The question addressed is at which pressure the density of Ba3ZnP2S (P4/mmm) comes to 4.170 g/cm³, within 0.008 g/cm³. It is answered with PET-MAD-S 1.6 calculations in UPET 0.3.1. Runs are restricted to 0, 0.5, 1 and 1.5 GPa.

A first run is made at 0 GPa and gives 4.060 g/cm³.

The value obtained so far is too low. Since pressure raises the density, 1 GPa was run next, and 4.164 g/cm³ was obtained. With this, 4.170 g/cm³ is reached within the tolerance, and no further setting is tried.